Which of the crystals that contain phosphorus has the wanted isotopically pure lattice thermal conductivity at 300 K

The task is to find, among 8 crystals that contain phosphorus, one with an isotopically pure lattice thermal conductivity at 300 K of 12.6 W/(m K), within 2.0 W/(m K). Candidates are calculated one by one with PET-OMat-S in UPET.

We start from earlier calculations of the transverse speed of sound. The table gives it for every candidate.

```
candidate	transverse speed of sound (km/s)
Al2SbP (P-4m2)	3.211
Al4As3P (R3m)	3.519
GaInP2 (P3m1)	2.936
Ga6Sb5P (Pmm2)	2.414
AlGa2Sb2P (I-4m2)	2.673
CsCd4P3 (P4/mmm)	1.672
NaLi2LaP2 (P-3m1)	3.464
Ga2InP3 (I-4m2)	3.087
```

The choice is guided by earlier results. For crystals that contain phosphorus, a higher transverse speed of sound mostly means a higher isotopically pure lattice thermal conductivity at 300 K.

The first candidate is AlGa2Sb2P. Its isotopically pure lattice thermal conductivity at 300 K comes out at 17.2 W/(m K).

This is too high. The next candidate should have a lower transverse speed of sound. Ga6Sb5P, at 2.414 km/s, gives 11.8 W/(m K).

This is within the tolerance. The search is complete.